## Tuning the density of Ge2OF2 (C2/m) through the biaxial strain in the (001) plane

The aim is to find the biaxial strain in the (001) plane at which the density of Ge2OF2 (C2/m) reaches 4.158 g/cm³, within 0.006 g/cm³. Calculations with rev-vdW-DF2 in VASP 6.6.1 are used to answer this. Only the settings -1.5, -1, -0.5 and 0 % were available for the runs.

Starting from -0.5 %, the first result is 4.107 g/cm³. At this point the result is too low. It is known that stretching a crystal usually lowers its density. This points the search toward -1.5 %, where the value is 4.169 g/cm³. The target lies between the results at -1.5 % and -0.5 %, so the next run is at -1 %, between the two. It gives 4.139 g/cm³. Both neighbouring settings, -1.5 % and -1 %, miss the tolerance, although the target of 4.158 g/cm³ lies between their results. The search therefore reports -1.5 % as the closest, with 4.169 g/cm³. Interpolating linearly between the two results gives an estimate of about -1.32 %.

The runs discussed above are summarized below, listed in the sequence in which they were made.

| strain (%) | density (g/cm³) |
|---|---|
| -0.5 | 4.107 |
| -1.5 | 4.169 |
| -1 | 4.139 |